**Finding the biaxial strain in the (001) plane at which Ca2Mg2OF6 (Pmmn) reaches a target minimum direct gap**

We determine at what biaxial strain in the (001) plane the minimum direct gap of Ca2Mg2OF6 (Pmmn) comes to 4.613 eV within a tolerance of 0.010 eV. The calculations are carried out with PBEsol in VASP 6.6.1. Within the present set of calculations, the setting can take only the values -2, -1, 0, +1 and +2 %, and values in between are not accessible.

At +1 %, the starting point of the search, the result is 4.558 eV.

The result lies below the target. One run alone does not reveal the direction in which to move, so we try 0 % next and obtain 4.619 eV. That is close enough to the target, so the search stops at this point, having taken two runs.